## Finding a target maximum atomic spin moment among crystals that contain tungsten

We search 8 crystals that contain tungsten for a maximum atomic spin moment of 1.943 μB within 0.090 μB, running PBEsol in VASP on one candidate after another. A prior PBE relaxation fixes the structures used here. The table below lists the density of states near the Fermi level of each candidate from earlier calculations.

| candidate | DOS within 0.2 eV of the Fermi level (states/eV per atom) |
|---|---|
| NaCrWS4 (P2/m) | 0.290 |
| CrGa8W (C2/m) | 0.375 |
| FeNiW6 (Pm-3) | 0.931 |
| TaCo3Rh3W (P-4m2) | 0.827 |
| CrAl8W (C2/m) | 0.433 |
| Fe3W3Sn2 (P-6m2) | 0.516 |
| VWSi2 (Pmc2_1) | 0.625 |
| CrWN2 (P-3m1) | 0.686 |

Among crystals that contain tungsten, those with a higher density of states near the Fermi level mostly have a smaller maximum atomic spin moment, according to earlier results. We use this to choose the next candidate.

We start with VWSi2, which gives 0.584 μB.

To raise the value, we pick a crystal with a lower density of states near the Fermi level, NaCrWS4 at 0.290 states/eV per atom. It gives 2.372 μB.

A linear estimate places the target at about 0.370 states/eV per atom in density of states near the Fermi level, so we run CrGa8W, whose density of states near the Fermi level of 0.375 states/eV per atom is nearest. The result is 1.979 μB.

The result lies within the tolerance, so this is the crystal we look for, found after three runs.